### Finding the strain along [110] under uniaxial stress that gives ZrTiO4 (I-4m2) a chosen transverse strain

The aim here is a transverse strain of 1.09 % for ZrTiO4 (I-4m2), to within 0.10 %, by adjusting the strain along [110] under uniaxial stress. Each trial is a calculation with LDA in VASP 6.6.1. The calculations can only be carried out at a fixed set of settings, namely -2.4, -1.2, +1.2 and +2.4 %.

A first calculation at +2.4 % yields −1.01 %. It is known that a crystal that is stretched in one direction usually shrinks across it. Because the result obtained so far is too low, the next run uses +1.2 %, and it yields −0.51 %.

If the result changed in a straight line, the target would lie at about −2.6 %. The run at −2.4 %, the nearest available setting, gives 1.04 %. The target of 1.09 % has now been reached closely enough, and the search finishes after three runs.